Calculations with RPBE in SIESTA 5.4.2 are used to identify which of 11 films with (010) faces reaches an ionisation energy of 6.506 eV, within 0.200 eV. The candidates are treated one at a time. The atomic positions and cell shapes come from a prior relaxation at the PBE level.

Previous calculations have established the band gap of all the candidates, which are summarised in the table below.

```
candidate,crystal structure,film,band gap (eV)
Ge2N2O(010),Cmc2_1,5.8 Å,1.505
SiGeN2O(010),Cm,7.5 Å,1.516
ScAl3Ga2N6(010),C2/m,8.9 Å,0.294
YSc2N3(010),C2/m,14.8 Å,0.154
ZrO2(010),P2_1/c,7.9 Å,2.332
Ba3Cd2As4(010),C2/m,4.7 Å,0.632
GeSnN2(010),Ima2,11.7 Å,0.625
GaCuTeSe(010),Cc,4.2 Å,1.627
NbVO5(010),Cm,9.3 Å,1.708
Sc2TiSiO7(010),Cm,13.2 Å,3.705
Na3ScCl6(010),P2_1/c,14.4 Å,3.274
```

The choice of candidates is guided by a trend seen in earlier results for films with (010) faces, in which a larger band gap is mostly accompanied by a higher ionisation energy.

Beginning with ScAl3Ga2N6(010), the ionisation energy is found to be 4.740 eV. The result falls short of the target, and the search turns to a larger band gap. The choice is SiGeN2O(010), at 1.516 eV, which yields 6.189 eV. The target should lie near a band gap of 1.783 eV, by a straight line through the last two results. NbVO5(010) has 1.708 eV, the nearest value left. The calculation gives 6.525 eV. With this value close to 6.506 eV, the search has found its crystal after three runs.